Here we have 13 crystals that contain aluminium. We want one whose minimum direct gap is 2.66 eV, give or take 0.08 eV. The runs use r2SCAN in VASP, one candidate at a time. We did not relax the structures again. They had been relaxed with PBEsol before. The mean atomic mass is already known for every candidate. The table lists it.

| candidate | structure | mean atomic mass (u) |
|---|---|---|
| Al2GaBP4 | Cm | 32.3 |
| AlIn3P4 | P3m1 | 61.9 |
| Sc2Al2InN5 | R-3m | 32.9 |
| YScAlN3 | P3m1 | 33.8 |
| Y4AlN5 | R-3m | 45.3 |
| Al7GaP8 | R3m | 31.6 |
| LaAlH6 | R-3m | 21.5 |
| AlBiSe3 | R3c | 94.6 |
| Al2TeC | R3m | 48.4 |
| Al5InSb6 | C222 | 81.7 |
| Sc3AlN4 | R-3m | 27.2 |
| AlGaInAs3 | P3m1 | 72.7 |
| AlFe2BiO6 | R3 | 44.4 |

Among crystals that contain aluminium, a higher mean atomic mass mostly goes with a smaller minimum direct gap. Earlier results show this. It guides our choice.

We begin with Al5InSb6 and obtain 1.46 eV.

Too low. We need a lower mean atomic mass, so we take Al2TeC (48.4 u). It gives 0.74 eV.

This goes against our guide. The result for Al2TeC is further from the target. Clearly the mean atomic mass does not decide everything. The search goes on. To raise the result, the next candidate has a lower mean atomic mass: LaAlH6 at 21.5 u, yielding 3.54 eV.

Linear estimate puts the mean atomic mass at about 30.0 u, so Al7GaP8 (31.6 u) is next. It gives 2.63 eV.

This is the crystal we want. It took four runs to find it.